Among 11 crystals of space group C2, the task is to find a crystal whose volume per atom is 27.125 Å³ to within 0.700 Å³. The volume per atom is calculated with LDA, in SIESTA, candidate by candidate.

Listed below is the mean atomic mass of each candidate, known beforehand.

```
candidate	mean atomic mass (u)
MgZnSi2Sb2As2	67
Te8Se	122
Ga2Au2TeS3	95
Al3In2As5	69
LiSbTe2	96
Cd2Sn2As3P	90
ZnCd2S3	64
YScN2	40
CdGe2SnO7	44
ZnCd2Te3	112
AgMoP2Se6	74
```

Earlier results for crystals of space group C2 show that those with a higher mean atomic mass mostly have a larger volume per atom, which guides the choice. A first calculation, for MgZnSi2Sb2As2, gives 25.058 Å³. As the value is below the target, AgMoP2Se6 is chosen next for its higher mean atomic mass of 74 u. It yields 22.544 Å³. The result for AgMoP2Se6 moved away from the target, against the rule of thumb, so the mean atomic mass is not all that counts. The search continues. As the value is below the target, LiSbTe2 is chosen next for its higher mean atomic mass of 96 u. It yields 27.491 Å³. Close enough to 27.125 Å³, so this crystal is the one looked for.